Finding the pressure that gives LiCrS2 (C2/m) the wanted volume per atom

Using PBEsol in GPAW 26.7.0, we search for the pressure that gives LiCrS2 (C2/m) a volume per atom of 13.9 Å³, within 0.1 Å³. The settings available for the runs were 0, 1.5, 3 and 6 GPa, and no others.

Starting with 1.5 GPa, we get 14.7 Å³.

The value so far is too high. Since pressure lowers the volume per atom, the next setting should lie on the side that corrects this, so we try 6 GPa, which gives 13.9 Å³. With this result inside the tolerance, we can stop the search.